Among 11 crystals that contain rhenium, we look for a density of states near the Fermi level of 0.51 states/eV per atom. A deviation of up to 0.02 states/eV per atom is accepted. Candidates are calculated one by one with PBEsol, using GPAW 26.7.0.

The mean atomic mass is already known for each candidate. The table lists it.

```json
[
  {"candidate": "GaCuRe2 (P4/mmm)", "mean atomic mass (u)": 126},
  {"candidate": "ReW3 (R-3m)", "mean atomic mass (u)": 184},
  {"candidate": "NbReGe4 (C2/m)", "mean atomic mass (u)": 95},
  {"candidate": "Ba2CaReS6 (I4/m)", "mean atomic mass (u)": 69},
  {"candidate": "SrReTeO6 (P312)", "mean atomic mass (u)": 55},
  {"candidate": "Re2SiGe (P2_1)", "mean atomic mass (u)": 118},
  {"candidate": "ReMoO6 (Pmm2)", "mean atomic mass (u)": 47},
  {"candidate": "Na4ReSN2 (P4/mmm)", "mean atomic mass (u)": 42},
  {"candidate": "Be4GaRe (F-43m)", "mean atomic mass (u)": 49},
  {"candidate": "Zr2NbV2Re (C2/m)", "mean atomic mass (u)": 94},
  {"candidate": "Hf2ZnRe (Heusler)", "mean atomic mass (u)": 152}
]
```

Earlier results for crystals that contain rhenium show that a higher mean atomic mass mostly goes with a higher density of states near the Fermi level. This guides the choice.

The first candidate is ReW3. Its density of states near the Fermi level comes out at 0.71 states/eV per atom. Since the result is too high, we choose a crystal with a lower mean atomic mass. This is Hf2ZnRe, at 152 u. Its result is 0.51 states/eV per atom. This crystal meets the target of 0.51 states/eV per atom. The search ends after two runs.